The task is to find which of 15 crystals of space group R3m that contain antimony has a volume per atom of 32.49 Å³, within 0.40 Å³. The volume per atom is calculated for one candidate at a time, with PBE+D3(BJ) in CP2K 2026.2.

The mean atomic mass needs no calculation here. The known values are listed below.

<table>
<tr><th>candidate</th><th>mean atomic mass (u)</th></tr>
<tr><td>SbAsTe2Se</td><td>106</td></tr>
<tr><td>GaInSbAs</td><td>95</td></tr>
<tr><td>CdSnSbP</td><td>96</td></tr>
<tr><td>GaBSbAs</td><td>69</td></tr>
<tr><td>InBSbAs</td><td>81</td></tr>
<tr><td>Al5Sb4As</td><td>70</td></tr>
<tr><td>Bi2Sb2Te3S3</td><td>114</td></tr>
<tr><td>GaInSbP</td><td>84</td></tr>
<tr><td>Bi3Sb5</td><td>154</td></tr>
<tr><td>Ga5Sb3AsP</td><td>82</td></tr>
<tr><td>Ga6BSb4As3</td><td>81</td></tr>
<tr><td>InSbTe2Se</td><td>114</td></tr>
<tr><td>AlGaSbAs</td><td>73</td></tr>
<tr><td>Cd2SbCl</td><td>96</td></tr>
<tr><td>Ga2In2Sb3As</td><td>101</td></tr>
</table>

Among crystals of space group R3m that contain antimony, a higher mean atomic mass mostly goes with a larger volume per atom. Earlier results show this. The choice of candidate follows from it.

1. The first candidate is Ga6BSb4As3. Its volume per atom comes out at 24.90 Å³.
2. The result is below the target. So a crystal with a higher mean atomic mass comes next: Bi2Sb2Te3S3, at 114 u. It yields 28.45 Å³.
3. A linear estimate from the last two results points to a mean atomic mass near 152 u. The closest candidate left is Bi3Sb5, with 154 u. Its result is 32.25 Å³.

The match is found. The search ends here, after three runs.